## Search over pressure for a set density in GaInP2 (P3m1)

The question is at what pressure the density of GaInP2 (P3m1) reaches 4.276 g/cm³, to within 0.004 g/cm³. It is answered by calculations with GFN1-xTB in tblite 0.8.0. Only 0, 0.5, 1 and 1.5 GPa are on offer as run settings.

The first run, at 0 GPa, gives 4.243 g/cm³. Because pressure raises the density, and the current value is too low, 1 GPa is the setting to try next. It gives 4.302 g/cm³. On a straight line through the last two results, the target would lie at about 0.56 GPa. The nearest setting to hand is 0.5 GPa. It gives 4.273 g/cm³. Inside the tolerance, so no further runs are needed. Three runs in all.